Calculations with PBE in VASP 6.6.1, done one candidate at a time, were used to find which of 11 crystals of space group P4/mmm has a density of 6.570 g/cm³, within 0.200 g/cm³. For guidance, the known mean atomic mass of every candidate is listed below.

```
candidate  mean atomic mass (u)
Si5C2                        23
ScHf2O2                      87
La3Si2F                      82
Zr3PdSe4                     87
Ga3InAsP                     72
NbMnN2                       44
Li6GeBr2                     30
ScB2P3                       27
Ga3SbN2                      60
HfGa2As2                     94
Zr2SF                        58
```

The choice is guided by earlier results for crystals of space group P4/mmm, where a higher mean atomic mass mostly came with a higher density.

1. I started with HfGa2As2. Result: 7.710 g/cm³.
2. Above target, so the next candidate has a lower mean atomic mass: ScHf2O2 at 87 u. It gives 8.388 g/cm³.
3. For ScHf2O2 the value moved away from the target. The tendency with mean atomic mass does not hold here. Since the value is too high, a lower mean atomic mass is needed. Ga3SbN2, with 60 u, gives 6.459 g/cm³.

That is close enough to 6.570 g/cm³ to be within the tolerance, so this crystal is the one sought.